**Target minimum direct gap for Ga3InS4 (P3m1): scan of biaxial strain in the (0001) plane**

At which biaxial strain in the (0001) plane does the minimum direct gap of Ga3InS4 (P3m1) reach 1.49 eV within 0.03 eV? Determined by calculations with PBEsol+D3(BJ) in GPAW 26.7.0. The structures used had been relaxed with r2SCAN+D3(BJ). Of all settings, only -1, 0, +1 and +2 % can be used for runs.

At 0 % the value is 1.28 eV. The value is too low, and the direction is not yet known. A second run at +1 % gives 1.06 eV.

A straight line through the last two runs reaches the target at about -1.0 %. The nearest available setting, -1 %, gives 1.50 eV. That matches 1.49 eV within tolerance, and the search stops here, after three runs.